For BaNiO2 (Cmcm), the share of Ni replaced by Al is sought at which the lattice parameter b equals 9.195 Å to within 0.004 Å. The runs are done with PBEsol in the unnamed plane-wave code. The available settings are limited to 0, 6.25, 12.5 and 25 %.

At 0 %, the first result is 9.176 Å. An end-of-range setting was used first. Its value was too low, and only one direction was left open. The next run, at 12.5 %, gave 9.222 Å. By a straight line through the two latest values, the target lies at about 5.2 %. At 6.25 %, the nearest setting, the result is 9.197 Å. The target of 9.195 Å is met within the tolerance, and the search is complete.